To find the biaxial strain in its plane that gives PbO (single layer) a film height of 2.364 Å (within 0.006 Å), we ran a series of PBE calculations in GPAW. Only the settings -2, -1, 0, +1 and +2 % can be used here, so any value in between has to be judged from these runs.

Run 1 is at 0 % and yields 2.397 Å.

Since the value is too high and one run says nothing about direction, we add a run at +1 %, which yields 2.366 Å. This run, at +1 %, gives 2.366 Å and meets the target. We stop here after two runs.